Finding a crystal with a given maximum zone-centre phonon frequency without LO shift among crystals of four elements

The task was to identify, among 11 crystals of four elements, a crystal with a maximum zone-centre phonon frequency without LO shift of 392.3 cm⁻¹ ± 9.0 cm⁻¹. I calculated candidates one by one using PBE in VASP. For each candidate, the volume per atom from earlier calculations is as follows.

| candidate | structure | volume per atom (Å³) |
|---|---|---|
| NaTiTlF6 | F-43m | 17.203 |
| LiPdClO6 | P312 | 10.816 |
| Be2HgTe2Se | I-4m2 | 24.906 |
| Al2GaAsN2 | P2_1 | 14.155 |
| La2TiZnO6 | R-3 | 12.605 |
| Ba2CaTeO6 | I4/m | 15.300 |
| Al4Sb2AsP | Pm | 25.893 |
| Na2TaSbO6 | R-3 | 12.046 |
| LuGaIn2O6 | P-6m2 | 13.201 |
| La2MgP2Te | P-6m2 | 34.416 |
| NbGeAsO6 | P312 | 12.618 |

For crystals of four elements, earlier results show that a larger volume per atom mostly goes with a lower maximum zone-centre phonon frequency without LO shift, and I choose the next candidate on that basis.

I started with LiPdClO6 and obtained 688.3 cm⁻¹. The result is above the target. Next came Al4Sb2AsP, with a larger volume per atom of 25.893 Å³, which gave 393.4 cm⁻¹. With this result inside the tolerance, I have found the crystal, after two runs.